**Target volume per atom for ZnSiN2 (P3m1) and the biaxial strain in the (0001) plane that gets there**

This search looks for the biaxial strain in the (0001) plane giving ZnSiN2 (P3m1) a volume per atom of 10.04 Å³, with a tolerance of 0.03 Å³. Each run is a PBEsol+U calculation in VASP 6.6.1. We can run at -2, -1, 0, +1 and +2 % and at no other settings.

A first calculation at +2 % comes out at 10.51 Å³.

Current result too high. Physically, stretching a crystal usually gives it more volume. That points towards +1 %, which returns 10.35 Å³.

The last two runs, joined by a straight line, point to roughly -0.9 %. Running at -1 %, the nearest available, gives 10.03 Å³.

That is within the tolerance of the target, so the search stops here after three runs.